The bulk modulus of crystals that contain zinc: looking for a target value

The question in this section is which of 11 crystals that contain zinc has a bulk modulus of 162.32 GPa, to within 4.00 GPa. The bulk modulus was calculated one candidate at a time with MACE-MPA-0+D3(BJ) in MACE. The table below lists the mean nearest-neighbour distance of each candidate, taken from earlier calculations.

| candidate | structure | mean nearest-neighbour distance (Å) |
|---|---|---|
| ZnSe | zinc blende | 2.457 |
| ZnCd4TeSe4 | R3m | 2.620 |
| MgZnI4 | P2/m | 2.867 |
| Zn2Be3Cd2Te7 | R3m | 2.536 |
| ZnCdSn2O6 | R3 | 2.076 |
| Ca3ZnO4 | Pm-3m | 2.340 |
| Zn4Cd4Te7S | Cm | 2.631 |
| Mg2Zn2SiSnO8 | Imm2 | 1.886 |
| Zn2CdHgSe2S2 | Pm | 2.432 |
| ScZn3InO6 | R3m | 2.012 |
| Zn2CdHgSe4 | Pm | 2.509 |

Previous results indicate that, for crystals that contain zinc, those with a larger mean nearest-neighbour distance tend to have a lower bulk modulus. I used this to select the candidates. The first candidate is Ca3ZnO4, and its bulk modulus comes out as 123.64 GPa. Since the result is too low, I moved to ScZn3InO6, whose mean nearest-neighbour distance is smaller at 2.012 Å, and this gives 138.57 GPa. The value is below the target, so the next candidate has a smaller mean nearest-neighbour distance. This is Mg2Zn2SiSnO8 (1.886 Å), which gives 163.42 GPa. This is close enough to 162.32 GPa to meet the tolerance, so this crystal is the one that was wanted.